# Locating a wanted volume per atom among crystals that contain lead

We look for the crystal among 11 crystals that contain lead whose volume per atom is 31.5 Å³, within 0.9 Å³, and calculate the volume per atom of one candidate at a time with PBE in VASP 6.6.1. We already know the mean atomic mass of every candidate and list it below.

\begin{tabular}{lr}
\hline
candidate & mean atomic mass (u) \\
\hline
BaZr2PbO6 (Cmcm) & 62.3 \\
BaSrPb2O6 (P4/mmm) & 73.5 \\
Si12SnPbC2 (R3m) & 42.9 \\
PbSb2O6 (R-3m) & 60.7 \\
ZrPb3F10 (Pmmm) & 64.5 \\
TaFePb2Se6 (Fm-3m) & 112.5 \\
Pb2TeS (P-4m2) & 143.5 \\
Sr2ZrPbO6 (P4/mbm) & 57.0 \\
SnPbTeSe (P4/mmm) & 133.1 \\
Hg6PbS7 (R3m) & 116.8 \\
Pb6TeSe5 (P3m1) & 147.1 \\
\hline
\end{tabular}

The choice follows a trend from earlier results for crystals that contain lead: those with a higher mean atomic mass mostly have a larger volume per atom.

We begin with BaZr2PbO6 and obtain 14.8 Å³. Since the value is too low, the search moves to SnPbTeSe, whose mean atomic mass is higher at 133.1 u. Its result is 31.8 Å³. This matches the target of 31.5 Å³, and the search stops after two runs.